We searched 8 crystals of space group C222 for a maximum zone-centre phonon frequency without LO shift of 1205.30 cm⁻¹ (within 20.00 cm⁻¹). The maximum zone-centre phonon frequency without LO shift of each candidate was computed in turn with MACE-MPA-0 in MACE.

The following table collects the volume per atom for each candidate, as obtained in earlier calculations.

| candidate | volume per atom (Å³) |
|---|---|
| HfTaGe2O8 | 12.7 |
| Al4Cu2W3 | 14.5 |
| Si2CO6 | 11.8 |
| TiTa2Si6 | 14.3 |
| Hf2TiRuO8 | 13.2 |
| In4AuPdSb4 | 25.9 |
| Al3P2N | 16.6 |
| Hf2CoPt3Si4 | 15.1 |

Earlier results for crystals of space group C222 show that those with a larger volume per atom mostly have a lower maximum zone-centre phonon frequency without LO shift, and we use this to guide the choice among them.

Calculating Al3P2N first, we find a maximum zone-centre phonon frequency without LO shift of 532.33 cm⁻¹. This is too low, so we turn to a crystal with a smaller volume per atom: HfTaGe2O8, whose volume per atom is 12.7 Å³. It gives 782.94 cm⁻¹. Being below the target, this calls for a candidate with a smaller volume per atom. Si2CO6, at 11.8 Å³, gives 1206.39 cm⁻¹. This is close enough to 1205.30 cm⁻¹ to satisfy the tolerance, and we take this crystal as the result.